Finding the biaxial strain in its plane that gives ZnPbSe2 (single layer) a chosen band gap

This section determines the biaxial strain in its plane that brings the band gap of ZnPbSe2 (single layer) to 0.3 eV within 0.1 eV. The calculations use PBE in VASP. Our calculations admit no settings other than 0, +1.5, +3 and +4.5 %.

At 0 %, the starting point, the calculation yields 1.2 eV. An extreme setting starts the search, and its result exceeds the target. This leaves candidates on one side only. Among them, +1.5 % comes next and gives 0.9 eV. A straight line through the two latest runs meets the target near +4.5 %. The closest setting on offer is +4.5 %. It returns 0.3 eV. The result is close enough to the target of 0.3 eV, so no further run is needed.

All runs from the preceding discussion appear in the table below in the order of their execution.

| strain (%) | band gap (eV) |
|---|---|
| 0 | 1.2 |
| 1.5 | 0.9 |
| 4.5 | 0.3 |